## Finding the biaxial strain in the (0001) plane that gives Cd3TeSeS (P3m1) a wanted density

Using Stillinger-Weber in LAMMPS, the density of Cd3TeSeS (P3m1) is calculated at several values of the biaxial strain in the (0001) plane until it comes to 5.554 g/cm³, within 0.020 g/cm³. The available settings are -1.5, 0, +1.5 and +3 %. Runs at other values are not possible.

Run 1 is at +3 %. It gives 5.347 g/cm³. So far the result is too low. From physics we know that stretching a crystal usually lowers its density. Following that, the next run is at +1.5 %, which gives 5.455 g/cm³.

The linear estimate from the last two runs is about +0.1 %. The nearest setting that can be used is 0 %. It gives 5.567 g/cm³. This is within the tolerance, so the search stops here.